The task is to find the biaxial strain in the (0001) plane at which SiC (P6_3mc) has a band gap of 2.16 eV, to within 0.04 eV, using calculations with PBE in PySCF 2.15.1. The set of possible settings is fixed: runs can be made at 0, +1.5, +3 and +4.5 %, but not at any other value.

We begin with a run at 0 %, which gives 2.31 eV. Since the first run already sat at an end of the range and came out too high, the search can only move the other way. +3 % gives 2.04 eV.

The linear estimate based on the last two runs is about +1.7 %. Since +1.5 % is the nearest setting we have, we run there and find 2.24 eV. Since +1.5 % and +3 % are neighbouring settings and neither of their results comes within the tolerance of the target, there is nothing left to try, even though the target of 2.16 eV lies between them. We therefore record +1.5 %, with 2.24 eV, as the closest setting, and note that linear interpolation puts the target at about +2.1 %.

The table below lists every run described above, in the order in which it was carried out.

```
strain (%)  band gap (eV)
0                    2.31
3                    2.04
1.5                  2.24
```